Question: at which share of In replaced by Al does the lattice parameter c of Ga2In6Te3Se5 (Pm) come to 16.4910 Å, within 0.0200 Å? I answer it with PBE+D3(BJ) calculations in GPAW. I can only run the calculation at 0, 16.7, 66.7, 83.3 and 100 %.

I start at 83.3 %. It gives 16.5316 Å. Too high, direction unknown. I try 100 % and get 16.4830 Å. That is within the tolerance, so I stop here. Between the runs, the exact target of 16.4910 Å would lie at about 97.3 %.